Task: find the pressure at which TiRe2WTe8 (Pm) has a density of 9.588 g/cm³ ± 0.010 g/cm³, using PBE+D3(BJ) in VASP. Calculations are limited to the settings 0, 0.5, 1 and 1.5 GPa.

Starting point: 0 GPa, giving 9.320 g/cm³. The value so far is too low. Since pressure raises the density, the next setting is 0.5 GPa, which gives 9.416 g/cm³. From a straight line through the last two points, the target lies at about 1.40 GPa. At 1.5 GPa, the nearest available setting, the run gives 9.583 g/cm³. The result is close enough to 9.588 g/cm³, and the search ends here.